Target: a maximum zone-centre phonon frequency without LO shift of 515.82 cm⁻¹, within 20.00 cm⁻¹, from a pool of 9 crystals of three elements. Each run covers one candidate, using LDA in SIESTA. For each candidate, the volume per atom from earlier calculations is as follows.

```
candidate,structure,volume per atom (Å³)
Mg3H3N,Pm-3m,10.444
InAuPd2,P4/mmm,15.898
NaAlTe2,I-42d,31.497
Al2HgS4,spinel,19.041
BaTiO3,R3m,12.364
Mg3Te2Se,I-4m2,30.459
CuPdO2,R-3m,10.591
Cu3SbTe4,I-42m,27.163
NbSnS4,P-6m2,19.356
```

Earlier results for crystals of three elements show that those with a larger volume per atom mostly have a lower maximum zone-centre phonon frequency without LO shift. This guides the choice of candidates.

For Al2HgS4, the first candidate, the result is 455.48 cm⁻¹. Since the result falls short, the next pick has a smaller volume per atom: InAuPd2 at 15.898 Å³, yielding 201.20 cm⁻¹. Against expectation, InAuPd2 took the value away from the target. Clearly more than volume per atom matters here, and the search goes on. With the result too low, we turn to Mg3H3N, which has a smaller volume per atom (10.444 Å³). Result: 1042.20 cm⁻¹. A linear estimate based on the last two results gives a volume per atom of about 13.858 Å³. Of the remaining crystals, BaTiO3 is closest at 12.364 Å³, and its result is 508.82 cm⁻¹. With this result, the crystal that was looked for is found after four runs.